**Locating the biaxial strain in the (001) plane that yields a desired mean nearest-neighbour distance for MoSnO4 (Cmmm)**

This section locates the biaxial strain in the (001) plane at which the calculated mean nearest-neighbour distance of MoSnO4 (Cmmm) equals 2.0619 Å, within 0.0010 Å. All runs use MACE-MPA-0 in MACE. Calculations are available only at 0, +0.5, +1 and +1.5 %.

The first run, at 0 %, gives 2.0529 Å.
The value obtained so far is too low. It is known that stretching a crystal usually moves its atoms apart, so the search moves to +1 % and obtains 2.0720 Å.
The last two results, joined by a straight line, meet the target at roughly +0.47 %. At +0.5 %, the nearest setting, the calculation yields 2.0621 Å.
The search is complete after three runs, since this value matches the target within the tolerance.